**Identification of a crystal with the required bulk modulus among crystals that contain indium**

The bulk modulus is calculated with MACE-MPA-0 in MACE for one candidate at a time, until one of 12 crystals that contain indium gives 55 GPa within 3 GPa. Earlier calculations give the following values of formation energy for the candidates.

```
candidate   structure  formation energy (eV/atom)
ScInBi2O6         R-3                      −1.998
Sc8AlInN10       P4/m                      −1.621
AlIn4Sb5          R3m                      −0.117
ScIn3Cu4O8       C2/m                      −1.573
GaInBP3            Cm                      −0.062
Mn2In8CuAg       P422                       0.048
MgInAgSe3          Cm                      −0.694
Ga2In5As7         R3m                      −0.254
In3B2Sb4P         R3m                       0.247
Al3Ga2InP6       P31m                      −0.482
GaIn2Sb3        I-4m2                      −0.126
Li2InCu         F-43m                      −0.220
```

Among crystals that contain indium, a higher formation energy has mostly been found together with a lower bulk modulus in earlier calculations, and the search is guided accordingly. First, GaInBP3 is calculated. Its bulk modulus is 76 GPa. This is too high, so a crystal with a higher formation energy is taken next: In3B2Sb4P, with 0.247 eV/atom. It gives 47 GPa. From a straight line through the two latest results, a formation energy of about 0.162 eV/atom is expected. Of the remaining crystals, Mn2In8CuAg (0.048 eV/atom) is nearest, giving 53 GPa. The search among the crystals ends here, since this one fulfils the condition.